Out of 12 point defects in crystals that contain copper, which one has a substitution energy of -0.31 eV (within 0.06 eV)? To find out, we calculated the substitution energy for the candidates one after the other, using LDA in the unnamed plane-wave code. From earlier calculations we already know the change in volume per atom for every candidate. These values are shown here:

```
candidate    crystal structure                                                                defect  change in volume (%)
ZnCu2GeSe4                 I-4                                            Ag-doped, cell of 32 atoms                  1.53
TiAlCu2                Heusler                                            Zr-doped, cell of 32 atoms                  1.50
Al4CuPt                   R-3m                                            Ge-doped, cell of 24 atoms                  0.05
SrCuSO                      Pm                                            Se-doped, cell of 32 atoms                  0.65
Cr2CuSe4                spinel                                            Ti-doped, cell of 28 atoms                  0.68
Cu3Ag3Sn2                 Pmm2  Cd-doped, −0.75% biaxial strain in the (100) plane, cell of 32 atoms                  0.36
Al6CuIrMo                 I4mm                                            Li-doped, cell of 36 atoms                  0.86
CoNiCu2                   P4mm   Au-doped, −3.6% biaxial strain in the (001) plane, cell of 36 atoms                  1.28
LiNiCu2                 P4/mmm                                            Mg-doped, cell of 32 atoms                  1.52
Sr2Cu3Cl2O4             I4/mmm                                            Se-doped, cell of 33 atoms                 -1.33
AlCu                      C2/m                                            Au-doped, cell of 30 atoms                  1.94
NiCu2                 fluorite                                            Pt-doped, cell of 24 atoms                  2.49
```

Among point defects in crystals that contain copper, earlier results show that a lower substitution energy is mostly found where the change in volume per atom is larger. This guided our choice.

First we calculated Li-doped Al6CuIrMo: 1.15 eV. The result is too high. Pt-doped NiCu2, with a change in volume per atom of 2.49 %, is a candidate with a larger change in volume per atom, and it gives -0.28 eV. That is close enough, so this is the one.